It is asked which of 9 crystals of space group Pm-3m has a density of 3.8 g/cm³, within 0.1 g/cm³. The density is calculated with PBE in VASP for one candidate at a time.

For all candidates the mean atomic mass is known in advance. The values are given in the following table.

| candidate | mean atomic mass (u) |
|---|---|
| Si4N | 25.3 |
| Ti4C3 | 32.5 |
| Ga3BO3 | 38.3 |
| LaSc3S | 61.2 |
| Ca3Pb2 | 106.9 |
| Al7Tl | 49.2 |
| Mg3BeS | 22.8 |
| ZrHg3Sn | 162.3 |
| InTe4 | 125.0 |

In earlier results for crystals of space group Pm-3m, the density mostly rises with the mean atomic mass, a higher mean atomic mass going with a higher density. This trend guides the selection.

As the first candidate, Mg3BeS is taken. Its density comes out as 1.7 g/cm³.

To raise the result, a crystal with a higher mean atomic mass is required, and Al7Tl, with 49.2 u, is selected. It gives 3.8 g/cm³.

With this, the crystal that was sought has been found.